The longitudinal speed of sound of crystals of space group F-43m and the search for a set value

Goal: a longitudinal speed of sound of 5.8 km/s, within 0.3 km/s. Candidates: 14 crystals of space group F-43m. Method: PBEsol in GPAW, one candidate per run.

The table lists the mean nearest-neighbour distance for each candidate. These values come from earlier calculations.

```
candidate   mean nearest-neighbour distance (Å)
Si7PbC8                                    1.91
KGaIn2                                     3.20
CsNaGeBr6                                  2.69
Li2InCu                                    2.71
MgAl4PbO8                                  1.98
Mg4TiSnO8                                  1.95
CsNaGeF6                                   2.03
Si7GeC8                                    1.89
CsRbNaYCl6                                 2.84
TiAlIrRu                                   2.62
ZrInFeCo                                   2.67
Li2AlRh                                    2.58
BeFeNiSi                                   2.32
TiAlFeCo                                   2.49
```

We use a trend from earlier results. In crystals of space group F-43m, the longitudinal speed of sound is mostly lower when the mean nearest-neighbour distance is larger. We calculate TiAlFeCo first. It gives 7.6 km/s. The result is above the target. Next: a crystal with a larger mean nearest-neighbour distance, namely Li2InCu (2.71 Å). Result: 4.2 km/s. From a straight line through the two most recent points, a mean nearest-neighbour distance of about 2.61 Å is expected to meet the target. Among those left, TiAlIrRu (2.62 Å) is nearest, and its result is 6.3 km/s. A straight line through the last two results reaches the target at a mean nearest-neighbour distance near 2.64 Å. The closest candidate still left is ZrInFeCo (2.67 Å), which gives 5.8 km/s. So this is the crystal we were looking for.